# How the strain along [11-20] under uniaxial stress can bring YScIn2N4 (R-3m) to a wanted minimum optical phonon frequency

Using the unnamed code with r2SCAN, runs at several settings were made to find the strain along [11-20] under uniaxial stress at which the minimum optical phonon frequency of YScIn2N4 (R-3m) is 84.3 cm⁻¹, within 0.4 cm⁻¹. Only the settings -4.5, -3, -1.5 and 0 % were available for the runs.

The search begins at 0 %, where the result is 87.0 cm⁻¹. Run one used an end setting and came out too high. That leaves settings on one side only. Next is −1.5 %, which gives 84.1 cm⁻¹. That is within the tolerance, so this run concluded the search.